**Setting the pressure for a given volume per atom of La2ScRuO6 (P4/mmm)**

For La2ScRuO6 (P4/mmm), the pressure is to be found at which the volume per atom comes to 12.468 Å³, with a tolerance of 0.020 Å³. The runs are done with PBEsol in VASP. The runs are restricted to 0, 1.5, 3 and 6 GPa.

At 0 GPa, a value of 12.529 Å³ is found in the first run. It is known that pressure lowers the volume per atom. With the current value too high, the search was therefore moved to 3 GPa, which gave 12.339 Å³. Linear estimation from the last two runs points to about 1.0 GPa, so 1.5 GPa is used as the nearest setting. This yields 12.433 Å³. Between the neighbouring settings 0 GPa and 1.5 GPa the target of 12.468 Å³ is crossed, yet neither result falls within the tolerance. The best result, 12.433 Å³, was obtained at 1.5 GPa. If a straight line is drawn between the two results, 12.468 Å³ is reached at about 1.0 GPa.